Among 10 crystals of space group R3m, we search for one with an estimated Vickers hardness of 6.18 GPa within 0.10 GPa, calculating each candidate separately with PET-MAD-S 1.6 in UPET. From earlier calculations we already have the bulk modulus for every candidate:

```
candidate     bulk modulus (GPa)
Al2In3Sb3As2                  50
Ga5As4P                       66
Al7Sb6As                      53
Al3Ga4InSb8                   48
Ga2AsP                        70
AlInB2P4                      98
Al5As4P                       70
Ga7Sb6As                      51
In5AsP4                       63
In5As4P                       57
```

Earlier results for crystals of space group R3m show that those with a higher bulk modulus mostly have a higher estimated Vickers hardness. This guides the choice of the next candidate.

Starting with Al2In3Sb3As2, the calculation gives an estimated Vickers hardness of 3.74 GPa.

As the value falls short of the target, the next candidate should have a higher bulk modulus. This is Al5As4P, at 70 GPa, which gives 6.20 GPa.

With this crystal the search ends after two runs.